Identification of a crystal with a prescribed minimum optical phonon frequency among crystals of space group Imm2

A minimum optical phonon frequency of 196.72 cm⁻¹, within 6.00 cm⁻¹, is sought among 15 crystals of space group Imm2. For this purpose, the candidates are calculated individually with the unnamed code at the r2SCAN level.

The candidates are listed below together with their bulk modulus, taken from earlier calculations.

| candidate | bulk modulus (GPa) |
|---|---|
| Sr2Ca2As2O | 53 |
| YSc2In2N5 | 190 |
| ScGa2N3 | 175 |
| Al3AsP2 | 85 |
| TaNbBi2 | 121 |
| GaIn2Sb3 | 46 |
| ZnHg2Te3 | 43 |
| In2AuSb3 | 47 |
| Sr2Ca2Sb2O | 44 |
| In3AsP2 | 65 |
| LuYAl2O6 | 209 |
| Ga2InSbAs2 | 57 |
| TaNbN2 | 344 |
| AlGaInP3 | 81 |
| LaYAl2O6 | 204 |

In earlier results for crystals of space group Imm2, the bulk modulus and the minimum optical phonon frequency mostly increase together. This relation, limited to crystals of space group Imm2, served as a guide in the search. For AlGaInP3, the first candidate, the minimum optical phonon frequency is calculated to be 79.41 cm⁻¹. A crystal with a higher bulk modulus is required because the result lies below the target. TaNbN2, with a bulk modulus of 344 GPa, is calculated next and gives 194.16 cm⁻¹. This crystal is thus the one sought, and no further candidates were calculated. In total, two runs were made.